I search for the strain along [010] under uniaxial stress that gives AlGa2As3 (Imm2) a volume per atom of 23.129 Å³ (tolerance 0.020 Å³), calculating with PET-OMAD-S in UPET. Runs are possible at 0, +1, +2 and +3 % only, so I have to work with those points.

The first setting I try is 0 %. Result: 22.800 Å³.
The value so far is too low. Since stretching a crystal usually gives it more volume, I moved to +2 %, which gives 23.018 Å³.
From a straight line through the last two runs the target should lie at about +3.0 %. At +3 %, the closest I can use, I get 23.122 Å³.
This is close enough to 23.129 Å³, and the search ends.

Below is each run from the steps above, kept in the order I carried them out.

```
strain (%)  volume per atom (Å³)
0                         22.800
2                         23.018
3                         23.122
```